## Crystals of three elements: locating a target effective hole mass

Given 11 crystals of three elements, we look for one whose effective hole mass equals 4.161 mₑ within 0.070 mₑ, calculating candidates one by one with PBE in the unnamed code.

For each candidate, the band gap from earlier calculations is:

| candidate | structure | band gap (eV) |
|---|---|---|
| Cd5TeSe4 | I-4m2 | 0.371 |
| Zr3HfS8 | Pmm2 | 0.870 |
| Zr2Sn3O10 | Cmmm | 2.237 |
| ZnSnP2 | I-42d | 0.682 |
| SiSn3O8 | P2/m | 1.127 |
| TiSiO4 | Cmmm | 1.106 |
| Hf2Sn3O10 | Cmmm | 2.200 |
| KAlF4 | I-4m2 | 6.429 |
| GaBP2 | P3m1 | 0.372 |
| ScInN2 | P4/nmm | 0.552 |
| AlGa2N3 | C2/m | 0.739 |

Among crystals of three elements, a larger band gap mostly goes with a larger effective hole mass, according to earlier results. The search uses this rule.

We begin with Cd5TeSe4 and obtain 0.132 mₑ. The result falls short of the target. We therefore choose KAlF4, whose band gap is larger (6.429 eV), and obtain 4.200 mₑ. The result meets the target of 4.161 mₑ, so this is the crystal that was looked for.